## Finding the right thickness of a film with (110) faces for a chosen minimum direct gap in CdS (zinc blende)

The aim here is to find the thickness of a film with (110) faces at which CdS (zinc blende) has a minimum direct gap of 1.44 eV, give or take 0.04 eV, using calculations with PBE in Quantum ESPRESSO. The choice is limited, as the calculations can be carried out only at 4.2, 8.4, 12.5 and 16.7 Å.

Starting at 16.7 Å, we obtain 1.36 eV. The search began at an extreme setting, and the result came out too low. That leaves settings on one side only. Trying 12.5 Å next gives 1.47 eV. That settles it: 12.5 Å gives 1.47 eV, close enough to 1.44 eV, after two runs.